## Locating the biaxial strain in the (11-20) plane at which ZnSiN2 (R-3m) attains a given band gap

For ZnSiN2 (R-3m), the question is which biaxial strain in the (11-20) plane brings the band gap to 2.281 eV, within 0.010 eV. This is answered by calculations with PBEsol in GPAW. Runs are limited to -2, -1, 0, +1 and +2 %, and no intermediate settings are available.

Starting at 0 %, we obtain 2.219 eV. This is too low, and a single run does not show which way to go, so a second run is made at −2 %. It gives 2.274 eV. The target value is thus reached within the tolerance, and the search ends at this point.